Search among crystals that contain magnesium for a prescribed minimum direct gap

Among 13 crystals that contain magnesium, a crystal with a minimum direct gap of 2.2 eV, within 0.1 eV, was sought. The minimum direct gap was calculated for one candidate at a time with G0W0@PBE in VASP 6.6.1. Prior to these calculations, the crystal structures were relaxed with PBEsol. The mean atomic mass of each candidate, known beforehand, is listed below.

```
candidate      structure  mean atomic mass (u)
MgB2C2             P-3m1                 13.99
BaMgHfTiO6         F-43m                 48.40
Mg4ZrN4            P-43m                 27.16
Mg3ZnO4             Pmmm                 25.29
Mg2Si       antifluorite                 25.56
MgZn3O4             P3m1                 35.56
Mg3TeSeS            P3m1                 51.92
Mg2ZnO3           I4/mmm                 27.00
Ba2MgSO6           Fm-3m                 42.70
Na2MgF4           I4/mmm                 20.90
CaMg2Hg3O6          C2/m                 65.54
MgZnGe2O6             R3                 33.09
MgSiP2             I-42d                 28.58
```

Within crystals that contain magnesium, earlier results link a higher mean atomic mass to a smaller minimum direct gap in most cases. The candidates were chosen on this basis. First, Mg2ZnO3 was calculated. The result is 5.3 eV. The value lies above the target. BaMgHfTiO6, whose mean atomic mass is higher at 48.40 u, was calculated next and gives 2.3 eV. This crystal meets the criterion, and the search stops here.